**Search for the strain along [001] under uniaxial stress at which TiNbN2 (P4/mmm) reaches a set transverse strain**

I want to find the strain along [001] under uniaxial stress at which TiNbN2 (P4/mmm) has a transverse strain of −0.165 %, within 0.030 %. For this, I run PBE calculations in CP2K. The protocol allows runs at -1.6, -0.8, +0.8 and +1.6 % and at no other settings.

I begin with a run at −1.6 % and obtain 0.286 %. The result so far is too high. Since a crystal that is stretched in one direction usually shrinks across it, I move to −0.8 %, which gives 0.153 %.

A straight line through the last two runs reaches the target at about +1.11 %. The nearest available setting is +0.8 %, which gives −0.151 %. The result lies within the tolerance. I end the search after three runs.

The table below lists all runs described above, in the order in which I made them.

| strain (%) | transverse strain (%) |
|---|---|
| −1.6 | 0.286 |
| −0.8 | 0.153 |
| 0.8 | −0.151 |